### How the biaxial strain in the (0001) plane can be chosen to give GaSb (wurtzite) a required mean nearest-neighbour distance

In this example we ask at which biaxial strain in the (0001) plane the mean nearest-neighbour distance of GaSb (wurtzite) reaches 2.658 Å, within 0.001 Å. We answer the question with calculations using PBEsol in GPAW. It should be kept in mind that runs are possible at 0, +1.2, +2.4 and +3.6 % and at no other settings.

At 0 %, the calculated value is 2.643 Å. The current value is too low. From physics we expect the following: stretching a crystal usually moves its atoms apart. Following this, we continue with +2.4 % and obtain 2.664 Å.

If we draw a straight line through the last two runs, it meets the target at roughly +1.7 %. We therefore take the nearest available setting, +1.2 %, and obtain 2.658 Å. The value of 2.658 Å at +1.2 % lies within the tolerance of the target, 2.658 Å, so no further runs are required. The search took three runs.